### Finding the thickness of a film with (110) faces that gives BaSe (rock salt) a chosen band gap

We want the thickness of a film with (110) faces that brings the band gap of BaSe (rock salt) to 1.985 eV, to within 0.030 eV. Calculations with r2SCAN in VASP are used to find it. All structures were first relaxed with PBE and then used as they were. Calculations are available only at the following settings: 4.7, 9.4, 14.1 and 18.9 Å.

The search begins with a run at 14.1 Å, which gives 2.083 eV. This is above the target, and one run does not show which way to go, so a second run is made at 9.4 Å. It gives 2.339 eV.

The last step went the wrong way, so the next run is at 18.9 Å, on the other side. It gives 1.999 eV. Since this is close enough to 1.985 eV, within the tolerance, no further runs are needed. The search took three runs in total.